Our aim was to find a candidate among 11 crystals that contain boron with a transverse speed of sound within 0.20 km/s of 2.00 km/s. The calculations were done one crystal at a time in UPET 0.3.1 with PET-OMat-S+D3(BJ). The known mean atomic mass values of the candidates are these:

| candidate | structure | mean atomic mass (u) |
|---|---|---|
| AlGaB2N4 | Cm | 21.8 |
| AlInBN3 | P2_1 | 32.4 |
| B4AsP3 | R3m | 26.4 |
| BP | zinc blende | 20.9 |
| ScInB2S6 | R-3 | 37.4 |
| YScB2S6 | R-3 | 34.8 |
| BP | R-3m | 20.9 |
| In4BSb3As2 | Cm | 98.5 |
| InBSbP | R3m | 69.6 |
| In4B3P7 | Cm | 50.6 |
| LiGeBS4 | I-4 | 31.2 |

To pick candidates, we used a trend from earlier results for crystals that contain boron. There, a higher mean atomic mass mostly comes with a lower transverse speed of sound.

1. For ScInB2S6, our first candidate, we get a transverse speed of sound of 3.15 km/s.
2. The value is above the target, so we picked In4B3P7, which has a higher mean atomic mass (50.6 u). Its result is 3.32 km/s.
3. With In4B3P7 the value moved the wrong way, even though the rule of thumb said otherwise. The mean atomic mass alone does not settle it, so we went on. Since the value is too high, a candidate with a higher mean atomic mass is chosen next. This is InBSbP, whose mean atomic mass is 69.6 u, and its result is 2.81 km/s.
4. This is higher than we want, so we went to In4BSb3As2, whose mean atomic mass of 98.5 u is higher. We get 2.09 km/s.

This matches 2.00 km/s within the tolerance, so the search is over.